We search 11 crystals that contain cadmium for a bulk modulus of 115 GPa, allowing a deviation of 3 GPa. The calculations, one candidate at a time, use PET-OMat-S in UPET 0.3.1. The following table shows the volume per atom for each candidate, as obtained in earlier calculations.

```
candidate       structure  volume per atom (Å³)
Cd4TeSe2S            Pmm2                30.366
Y3Ti5CdSi6           P31m                21.170
In4CdP4Se             R3m                27.079
Cd3CoNi3Ag           P4mm                15.342
InCd2CuS4           I-42m                23.843
Mg4CdSnO6           P-3m1                11.342
CdPb5S6              C2/m                26.095
ZnCd2HgS4              Pm                24.756
Zn2CdCuO4            P3m1                13.292
AlGa2Cd3As3Se3         Cm                26.500
CdHgSeS             I-4m2                28.414
```

The choice of candidates is guided by earlier results for crystals that contain cadmium, in which a larger volume per atom mostly comes with a lower bulk modulus.

As a first candidate we take ZnCd2HgS4, which gives 55 GPa. Since we are below the target, the next candidate should have a smaller volume per atom. We choose Mg4CdSnO6, whose volume per atom is 11.342 Å³, and get 130 GPa. A straight line through the last two results puts the target at a volume per atom of about 14.025 Å³. Of the candidates left, Zn2CdCuO4 is closest, at 13.292 Å³. It gives 114 GPa. This is close enough: Zn2CdCuO4 gives 114 GPa, which meets the target of 115 GPa. In all, we needed three runs.